**A crystal with a chosen minimum direct gap among crystals of four elements**

Among 11 crystals of four elements, which one has a minimum direct gap of 2.11 eV to within 0.20 eV? I find out by calculating candidates one by one with r2SCAN, in VASP. I list the formation energy of each candidate as found in earlier calculations.

```
candidate     structure  formation energy (eV/atom)
CsRbZrF6          P-3m1                      -3.698
LaYAl2O6         P2_1/c                      -3.428
SrSc2TiO6           R32                      -3.385
Al4CdAs4Te          R3m                      -0.552
LiPTeO6            Imma                      -1.631
K2PdBr3Cl          Amm2                      -1.491
Cs2Tl2Br3Cl3       Fmm2                      -1.475
MgBeCd2S4          P3m1                      -1.013
AlGa3As3N          Pmm2                      -0.420
Mg2AlCuTe4        I-42m                      -0.720
Na2MgC2O6           R-3                      -2.076
```

For crystals of four elements, earlier results show that a smaller minimum direct gap mostly comes with a higher formation energy. This guides my choice among the candidates.

1. The first candidate is Al4CdAs4Te, and its minimum direct gap comes out as 1.25 eV.
2. The value falls short of the target. Next comes MgBeCd2S4, with a lower formation energy of -1.013 eV/atom, and it gives 2.24 eV.

So this is the crystal the search was meant to find.